Which pressure gives WC (WC type) an electron mean free path at 300 K of 26.21 nm, within 0.08 nm? Runs with r2SCAN in the unnamed plane-wave code settle this. We may carry out runs at 0, 2.5, 5 and 7.5 GPa and at no intermediate or additional settings.

The first run, at 2.5 GPa, gives 25.68 nm. The value is below the target. With a single run the direction is unknown, so we try 5 GPa, which gives 26.22 nm. This is within the tolerance of the target, so the search ends here.